We determine, through calculations with EAM in LAMMPS, the biaxial strain in the (001) plane at which the density of Fe5Co3 (Im-3m) equals 8.30 g/cm³ within 0.01 g/cm³. Runs were possible at -0.8, 0, +0.8 and +1.6 % and at no other settings, which limits the question to these points.

Starting at 0 %, the calculation returns 8.27 g/cm³.

The value so far was too low. Because stretching a crystal usually lowers its density, the next run used -0.8 %, which gave 8.30 g/cm³. This meets the target of 8.30 g/cm³ within the tolerance, and the search stops.